To find which of 9 crystals that contain gallium has a formation energy of -0.297 eV/atom, within 0.030 eV/atom, we run PBE+D3 calculations in CP2K 2026.2 on one candidate at a time. Earlier calculations give the volume per atom of each candidate:

```
candidate            volume per atom (Å³)
LiGa2AgTe4 (I-4)                     30.1
Al3GaAs2N2 (R3m)                     16.1
Li2GaInO4 (P-3m1)                    12.4
Ga2TeSe (R3m)                        28.2
Al3Ga2Sb4As (Imm2)                   28.4
GaIn2Sb3 (C222_1)                    33.7
Al2Ga3Sb3As2 (Imm2)                  27.1
GaInTeSe (R3m)                       30.6
GaAgH4O4 (P2/m)                       9.4
```

Earlier results for crystals that contain gallium show that those with a larger volume per atom mostly have a higher formation energy. We use this to guide the choice.

We start with Al3Ga2Sb4As. Its formation energy comes out as -0.208 eV/atom.

To come down, we choose Al2Ga3Sb3As2, whose volume per atom is smaller, at 27.1 Å³. Its result is -0.245 eV/atom.

That is too high, so the next crystal should have a smaller volume per atom: Al3GaAs2N2, with 16.1 Å³. It gives -0.436 eV/atom.

The search ends here without a match. From the results so far and the search rule, the crystal we want should have a volume per atom between 16.1 Å³ and 27.1 Å³, but none of the untried candidates falls in that range. The closest result was that of Al2Ga3Sb3As2, at -0.245 eV/atom.